### Finding the biaxial strain in the (0001) plane at which GaN (wurtzite) reached the lattice thermal conductivity at 300 K we wanted

We wanted to find the biaxial strain in the (0001) plane at which GaN (wurtzite) had a lattice thermal conductivity at 300 K of 124.31 W/(m K), give or take 3.00 W/(m K). For that we ran PET-OMat-S in UPET. Only the settings 0, +0.8, +1.6 and +2.4 % are admissible for the calculations.

At 0 %, the starting point, the calculation gave 172.03 W/(m K). That first run, at the outermost setting, gave a value that was too high. Nothing lay past it, so we went the other way to +0.8 %, and the result was 151.55 W/(m K). Going by a straight line through the two latest results, the target sat at roughly +1.86 %. The closest setting on offer was +1.6 %, which came out at 133.66 W/(m K). We were moving the right way without getting there yet, so we pushed on to +2.4 % and got 117.37 W/(m K). The target, 124.31 W/(m K), fell between the results for +1.6 % and +2.4 %, two settings right next to each other. Neither result was close enough, so the search stopped there. The best we had was +2.4 %, at 117.37 W/(m K). Interpolating linearly, we estimated that the target lay at about +2.06 %.